Among 12 crystals of space group Pm, I searched for one with a minimum direct gap of 3.9 eV, to within 0.2 eV, calculating candidates one by one with PBEsol in CP2K.

The formation energy of each candidate is known from earlier calculations:

<table>
<tr><th>candidate</th><th>formation energy (eV/atom)</th></tr>
<tr><td>HfSn2N4</td><td>−0.3641</td></tr>
<tr><td>BaSr7Zn4S12</td><td>−1.7408</td></tr>
<tr><td>Ge2SnN4</td><td>0.0700</td></tr>
<tr><td>ZnCd3Te2Se2</td><td>−0.4518</td></tr>
<tr><td>ZrHf2SiO8</td><td>−3.1839</td></tr>
<tr><td>Zn2Pb6Se5S3</td><td>−0.5282</td></tr>
<tr><td>Sn2CN4</td><td>0.7133</td></tr>
<tr><td>ZrHf2GeO8</td><td>−2.9267</td></tr>
<tr><td>Si2Sn</td><td>0.1590</td></tr>
<tr><td>BaZn4Pb7S12</td><td>−0.7686</td></tr>
<tr><td>TaNbO5</td><td>−2.8160</td></tr>
<tr><td>Na2TaNbO6</td><td>−2.6555</td></tr>
</table>

I rely on a trend seen in earlier results for crystals of space group Pm: those with a higher formation energy mostly have a smaller minimum direct gap.

My first calculation is for BaZn4Pb7S12. The result is 1.4 eV. That is too low, so I take a crystal with a lower formation energy: ZrHf2SiO8, with −3.1839 eV/atom. It gives 4.0 eV. This is the crystal I was looking for.